Setting the in-plane stress of Ga4Te2SeS (P3m1) by varying the biaxial strain in the (0001) plane

At what biaxial strain in the (0001) plane does the in-plane stress of Ga4Te2SeS (P3m1) reach −2.696 GPa, to within 0.200 GPa? We answer this with LDA calculations in CP2K 2026.2. Since calculations could be done at -2.4, -1.2, +1.2 and +2.4 % only, the question must be answered among these values.

At +2.4 %, the starting point, the result is 2.220 GPa. Because more stretching needs more tensile stress and the current value is too high, the search moves to +1.2 %. The result there is 1.163 GPa. A straight line through the last two runs reaches the target at about −3.2 %. The nearest available setting is −2.4 %, which gives −2.723 GPa. That is close enough to −2.696 GPa, and the search stops after three runs.